**A screen of crystals that contain tin for a chosen density**

The aim is to find, among 13 crystals that contain tin, a crystal with a density of 6.70 g/cm³, accepted within 0.20 g/cm³. Each candidate is calculated separately with PBE, using VASP.

For all candidates, the mean atomic mass is available before the search begins. The values are as follows.

| candidate | structure | mean atomic mass (u) |
|---|---|---|
| Si2Sn | Imma | 58 |
| GeSnP6 | Pm-3m | 47 |
| Ta2Sn3 | P4/mbm | 144 |
| Sn2C | P-3m1 | 83 |
| SnAs3 | Cu3Au type | 86 |
| Nb2SnSe | P4/mmm | 96 |
| NaSnCl3 | cubic perovskite | 50 |
| CdSn5O | P4/mmm | 103 |
| Sn3Br | Cu3Au type | 109 |
| GeSn5Se6 | P-3m1 | 95 |
| Nb2SnSe | P-6m2 | 96 |
| CdSnBi2Te4 | I-42m | 145 |
| CuSn3 | P6/mmm | 105 |

The choice of candidates is guided by earlier results for crystals that contain tin: there, a higher mean atomic mass mostly comes with a higher density. The first crystal to be calculated is Ta2Sn3, and the result is 10.91 g/cm³. Since the value is too high, a candidate with a lower mean atomic mass is chosen next. This is SnAs3, whose mean atomic mass is 86 u, and its result is 6.63 g/cm³. The search is complete after two runs, because this crystal matches the target within the tolerance.